# Crystals of four elements with a chosen band gap

The aim is to find, among 9 crystals of four elements, a crystal whose band gap is 5.6 eV, to within 0.2 eV. Candidates are calculated one after the other using LC-ωPBE in VASP. Before these calculations, all structures had been relaxed with HSE06. To guide the choice, the mean atomic mass is known for all candidates:

| candidate | structure | mean atomic mass (u) |
|---|---|---|
| Rb2Li2Br2O | I4/mmm | 52 |
| MgGa2SiAs4 | I-42m | 61 |
| Zn4SiGe3O12 | R3 | 35 |
| Zn4Si3GeO12 | R3 | 31 |
| CdAg2GeS4 | Pmn2_1 | 66 |
| Mg2Ge2Sb3As | C2 | 79 |
| MgGa2SiAs4 | Ama2 | 61 |
| Cs2Rb2Br2O | I4/mmm | 88 |
| CdAg2SnS4 | Pmn2_1 | 72 |

The choice here is guided by earlier results for crystals of four elements, where a higher mean atomic mass has mostly come with a smaller band gap.

The first candidate is Mg2Ge2Sb3As, and its band gap comes out as 5.1 eV. That is too low, so the next candidate has a lower mean atomic mass: CdAg2GeS4, with 66 u. It gives 6.8 eV. A linear estimate from the last two results points to a mean atomic mass of about 75 u. CdAg2SnS4, at 72 u, is the nearest of those left, and its result is 6.4 eV. Here the search comes to an end. Going by the rule that guided it and the results in hand, the crystal being sought would have a mean atomic mass between 72 u and 79 u. None of the candidates still untried falls there. For reference, the closest result was 5.1 eV, obtained for Mg2Ge2Sb3As.